## Finding a chosen band gap in one of the crystals that contain aluminium

Candidates: 15 crystals that contain aluminium. Wanted: a band gap of 0.568 eV, tolerance 0.100 eV. The band gap is computed candidate by candidate with PW91 in SIESTA. The mean atomic mass is already known for every candidate:

```
candidate  structure  mean atomic mass (u)
Sr6AlGaN6        P-6                    50
AlAgS2         I-42d                    50
Al3CoCu         P3m1                    41
TaAl3         I4/mmm                    65
Al2GaP3         P3m1                    36
Sc2AlN3        P-3m1                    26
ScAl2GaN4         Pm                    28
AlGaInSb3       P3m1                    96
AlGa2N3         P3m1                    35
Lu2MgAl      Heusler                   100
AlGaBiSb        P3m1                   107
MgZnAl4O8      F-43m                    23
AlGaInSb3       Imm2                    96
VAlO4          I-4m2                    24
AlGaTlSb3       Imm2                   111
```

For crystals that contain aluminium, earlier results link mean atomic mass and band gap. A higher mean atomic mass mostly means a smaller band gap. The next candidate is chosen on that basis.

Starting candidate: TaAl3, with 0.000 eV. The result is below the target. Sr6AlGaN6 has a lower mean atomic mass (50 u) and is tried next. It gives 0.552 eV. With 0.552 eV, Sr6AlGaN6 meets the target. Two runs were needed.